Aim of these runs: find the share of O replaced by Se at which the lattice parameter c of MgZnO2 (P-6m2) comes to 5.12 Å within 0.06 Å. Method: MACE-MPA-0+D3(BJ), program: MACE. The settings available to me are 0, 16.7, 66.7, 83.3 and 100 %, and no others.

At 16.7 % the first run gives 4.49 Å. The value is below the target, but one point is not enough to know which way to go. At 0 % I get 4.33 Å. From a straight line through the last two runs the target should lie at about 82 %. At 83.3 %, the closest I can use, I get 5.56 Å. Taking the last two points as a straight line puts the target at roughly 54 %, so I go to 66.7 %, the nearest setting. It gives 5.11 Å. Close enough to 5.12 Å. I stop the search after four runs.